We ask at which pressure the lattice parameter c of NbB2 (P6/mmm) reaches 3.3099 Å, within 0.0020 Å, and answer with rev-vdW-DF2 calculations in CP2K. Runs are available at 0, 2, 4, 6 and 8 GPa and at no other setting.

A first calculation at 0 GPa gives 3.3281 Å.

The value so far is too high. Since pressure usually shortens the lattice parameters, the search moves to 4 GPa, which gives 3.3102 Å. That meets the target of 3.3099 Å within the tolerance, and the search stops after two runs.